A search of crystals of three elements for a given maximum zone-centre phonon frequency without LO shift

Calculations with PET-OMAD-S+D3(BJ) in UPET are used to search 10 crystals of three elements for one with a maximum zone-centre phonon frequency without LO shift of 351.96 cm⁻¹, within 20.00 cm⁻¹. Only one candidate is calculated at a time. For each candidate, the bulk modulus has been calculated previously. These values are collected in the table.

```
candidate  structure  bulk modulus (GPa)
Si5PbC6           Cm              195.64
Hf5GeN8           Pm              145.09
MgSnN2         I-42d              132.42
Ga4InSb5       I-4m2               51.62
Zn7Se3S4         R3m               75.03
W2MoSi6         C222              227.54
Si7GeC8           Pm              215.62
Mg3Te2S         P3m1               43.07
ZnGeN2           R3m              166.88
Mg3Te2Se        P3m1               40.67
```

Among crystals of three elements, a higher bulk modulus has mostly been found to go with a higher maximum zone-centre phonon frequency without LO shift. The choice of candidates is guided accordingly.

The first candidate is MgSnN2, and its maximum zone-centre phonon frequency without LO shift is found to be 648.51 cm⁻¹. The value lies above the target. A candidate with a lower bulk modulus is therefore needed, and Ga4InSb5, with 51.62 GPa, is calculated, giving 224.49 cm⁻¹. If the last two results are joined by a straight line, the target corresponds to a bulk modulus of roughly 75.91 GPa. Among those not yet calculated, Zn7Se3S4 (75.03 GPa) is nearest, and the result is 343.50 cm⁻¹. The search is concluded here, as this crystal gives the required value.